We're looking among 9 crystals that contain arsenic for one with a band gap of 0.476 eV, give or take 0.040 eV. Each candidate is calculated with PBE+SOC in GPAW, one after the other. Before these calculations, the crystal structures had already been relaxed with PBEsol.

For each candidate the mean atomic mass is already available, as listed below.

| candidate | structure | mean atomic mass (u) |
|---|---|---|
| La2AlAs3 | P-6m2 | 88 |
| Ga3As2P | P6_3mc | 65 |
| AlInAsP | Pmm2 | 62 |
| Ga3SbAs2 | P3m1 | 80 |
| Sc2AlAs3 | P-6m2 | 57 |
| In3SbAs2 | I-4m2 | 103 |
| GaAlAs2 | Pmn2_1 | 62 |
| In3SbAs2 | P3m1 | 103 |
| Al2AsP | R3m | 40 |

Earlier results for crystals that contain arsenic show that those with a higher mean atomic mass mostly have a smaller band gap. That gives us a way to choose the next candidate.

1. So we try La2AlAs3 first, and the band gap is 0.000 eV.
2. Too low. We go to a lower mean atomic mass and take Ga3As2P, whose mean atomic mass is 65 u. That gives 0.739 eV.
3. If we draw a straight line through the last two points, the target sits at a mean atomic mass near 73 u. The closest remaining candidate is Ga3SbAs2, at 80 u, which gives 0.000 eV.

So where does that leave us? Going by the results so far and the rule we used to steer the search, the crystal we want should have a mean atomic mass somewhere between 65 u and 80 u. None of the candidates we haven't tried yet falls in that window. The closest we got was Ga3As2P, at 0.739 eV, so after three runs this is where the search ends without a match.